Search among crystals of three elements for a given longitudinal speed of sound

Which of 13 crystals of three elements has a longitudinal speed of sound of 7.157 km/s within 0.090 km/s is determined by PET-OMat-S calculations in UPET 0.3.1, one candidate at a time. Earlier calculations give the mean nearest-neighbour distance of each candidate, listed below.

| candidate | structure | mean nearest-neighbour distance (Å) |
|---|---|---|
| FeSeS | P2_12_12 | 2.2628 |
| ZrAgGe2 | P4/nmm | 2.7878 |
| Al4Ni3Cu | P4/mmm | 2.5079 |
| Al4AsP3 | Cm | 2.3948 |
| In3Bi2P | P3m1 | 2.7701 |
| ZrAl2Cu | P4/nmm | 2.7319 |
| Hf2Ta3N5 | R-3m | 2.2285 |
| HfIrSi | P-62m | 2.5796 |
| VNi4Mo | Pmmn | 2.5265 |
| Sc2CS | P3m1 | 2.2145 |
| Co5NiAg6 | P3m1 | 2.6131 |
| Pt2WMo | P4/mmm | 2.7349 |
| Al2NiRh | C2/m | 2.5206 |

In crystals of three elements, earlier results link a larger mean nearest-neighbour distance mostly to a lower longitudinal speed of sound. This trend guides which candidate comes next.

We start with Al4Ni3Cu, which gives 6.360 km/s.

The value is below the target. A candidate with a smaller mean nearest-neighbour distance, Al4AsP3 at 2.3948 Å, gives 7.180 km/s.

This crystal satisfies the target within tolerance and is the one sought.